**Search for a target shear modulus among crystals that contain aluminium**

Among 13 crystals that contain aluminium, a crystal with a shear modulus of 23.27 GPa, within 4.00 GPa, is sought. Candidates are calculated one after another with PET-OMAD-S, using UPET.

Earlier calculations provide the formation energy for every candidate. These values are given in the following table.

```
candidate          formation energy (eV/atom)
AlInP2 (P-4m2)                          -0.37
Al2In4PN5 (Cm)                          -0.32
Al4Ag3 (I4/mmm)                         -0.03
AlGa2In2P5 (R3m)                        -0.32
YAlGaN3 (P1)                            -1.22
AlPd (CsCl type)                        -0.89
AlIn5As3P3 (Cm)                         -0.24
Al3Sb2P (P3m1)                          -0.20
AlIn4Sb5 (Imm2)                         -0.08
Ta2Al5Pt (P4/mmm)                       -0.31
Li4AlAu2Pb (R3m)                        -0.45
Al2CS (R-3m)                            -0.45
Sc2AlInN4 (R-3m)                        -1.27
```

Among crystals that contain aluminium, earlier results indicate that a higher formation energy mostly goes with a lower shear modulus. The search uses this as a guide.

The first candidate is AlInP2, with a calculated shear modulus of 33.83 GPa. To bring the result down, a candidate with a higher formation energy is needed. The next calculation is for AlIn5As3P3, with a formation energy of -0.24 eV/atom, and gives 28.57 GPa. Joining the last two results by a straight line places the target near a formation energy of -0.11 eV/atom. Among the candidates left, AlIn4Sb5 (-0.08 eV/atom) is the closest, and its calculation yields 20.86 GPa. The crystal thus meets the target of 23.27 GPa, and the search concludes.